The question here is simple: which pressure gives HfCd4SnO8 (P2/m) a minimum direct gap of 2.482 eV, to within 0.010 eV? We answer it step by step with HSE06@PBE calculations in GPAW. Before these calculations, the crystal structures were relaxed with a different method, r2SCAN. Runs are possible at 0, 2.5, 5 and 7.5 GPa, and at no other settings in between or beyond these.

We begin at 0 GPa, which gives 2.406 eV.

As the first run was made at an end of the range and fell short, there is just one direction left to explore. Trying 5 GPa gives 2.551 eV.

Using a linear estimate based on the last two runs, the target should lie at about 2.6 GPa. We try 2.5 GPa, the nearest available setting, which gives 2.480 eV.

That is close enough to the target of 2.482 eV, and we can stop.